Objective: the pressure at which CdPbSe2 (P4mm) has a lattice parameter a of 5.1455 Å, to within 0.0080 Å. Method: rev-vdW-DF2 as implemented in VASP. Calculations are available only at the following settings: 0, 1, 2 and 4 GPa.

The first setting, 1 GPa, yields 5.2556 Å. The result so far is too high. Given that pressure usually shortens the lattice parameters, 2 GPa is chosen next and yields 5.2067 Å.

From a straight line through the last two runs, the target lies at about 3.3 GPa. The run at 4 GPa, the closest available setting, gives 5.1442 Å. As this is within tolerance of the target value, no further runs are needed.

All runs described above are listed below in the order performed.

| pressure (GPa) | a (Å) |
|---|---|
| 1 | 5.2556 |
| 2 | 5.2067 |
| 4 | 5.1442 |